We want a mean nearest-neighbour distance of 3.047 Å for ThAsTe (P4/nmm), within 0.002 Å. The setting to change is the share of As replaced by P. All runs are r2SCAN+SOC calculations in the unnamed plane-wave code. The choice is limited to 0, 25, 50, 75 and 100 %. A run at a setting in between is not possible.

The first run, at 50 %, gives 3.081 Å. This is too high. One run does not show which way to go, so we try 25 %. It gives 3.086 Å. The direction was wrong. We turn around and try 75 %. It gives 3.048 Å. We have reached the target. The setting is 75 %, and the value is 3.048 Å.